# Finding the biaxial strain in the (001) plane that gives Co3NiSi8 (I4/mmm) the strain normal to the plane we want

We run UPET with PET-OMat-S on Co3NiSi8 (I4/mmm) and change the biaxial strain in the (001) plane until the strain normal to the plane lands on 1.95 %, within 0.30 %. Here the calculations cover -2, -1, +1 and +2 % and no other settings.

Our first try is at -2 %, and it comes out at 2.85 %. Right now we are too high. Here the physics helps: a crystal that is stretched in a plane usually gets thinner across it. That points us to -1 %, which gives 1.33 %. The results for the neighbouring settings -2 % and -1 % straddle 1.95 %, but neither comes within the tolerance. -1 % is the closer of the two and gives 1.33 %. Joining the two results with a straight line, we reach 1.95 % at about -1.4 %.